### Which of the crystals of space group P6_3/mmc that contain oxygen reaches the wanted density?

Which of 11 crystals of space group P6_3/mmc that contain oxygen has a density of 4.6 g/cm³, within 0.1 g/cm³? We calculate the density one candidate at a time with PET-OMat-S in UPET 0.3.1. The following table gives the mean atomic mass, known in advance, for each candidate.

| candidate | mean atomic mass (u) |
|---|---|
| Zn2Al2O5 | 29 |
| LuAlO3 | 50 |
| YCuO2 | 46 |
| InAuO2 | 86 |
| CdO | 64 |
| YAuO2 | 79 |
| ScAgO2 | 46 |
| NiAgO2 | 50 |
| AgBiO2 | 87 |
| Zn4GaInO7 | 43 |
| SrHfO3 | 63 |

Among crystals of space group P6_3/mmc that contain oxygen, a higher mean atomic mass mostly goes with a higher density, according to earlier results. This guides which candidate we try.

First comes YAuO2, with a result of 7.8 g/cm³. We need a lower result, so we take Zn2Al2O5, with a lower mean atomic mass of 29 u. The calculation gives 4.6 g/cm³. This crystal meets the target of 4.6 g/cm³, so the search ends after two runs.